We want to find the biaxial strain in the (001) plane at which Be2GeSnAs4 (I-4) has a density of 5.03 g/cm³, within 0.01 g/cm³. To find it, we use calculations with r2SCAN, carried out in the unnamed plane-wave code. Calculations are available only at the following settings: -1, 0, +1 and +2 %.

At +1 %, the first calculation gives 4.97 g/cm³. The value so far is too low. Since stretching a crystal usually lowers its density, the next setting should lie on the side this indicates, so we try 0 %. It gives 5.03 g/cm³. The result lies within the tolerance, so no further runs are needed.